Which pressure gives LaTiNO2 (Pmma) the lattice parameter c we want?

Calculations with PBE, run in VASP, are used here to find the pressure that brings the lattice parameter c of LaTiNO2 (Pmma) to 5.6535 Å within 0.0080 Å. The search is confined to 0, 5, 10 and 15 GPa, as these are the only settings at which runs can be made.

At 10 GPa, the starting point, the result is 5.6022 Å. The result so far is too low, and physics points the way: pressure usually shortens the lattice parameters. Moving accordingly to 0 GPa gives 5.7217 Å. The last two points, joined by a straight line, suggest about 5.7 GPa. Taking the nearest setting, 5 GPa, the result is 5.6559 Å. With that, the target of 5.6535 Å is met within the tolerance after three runs.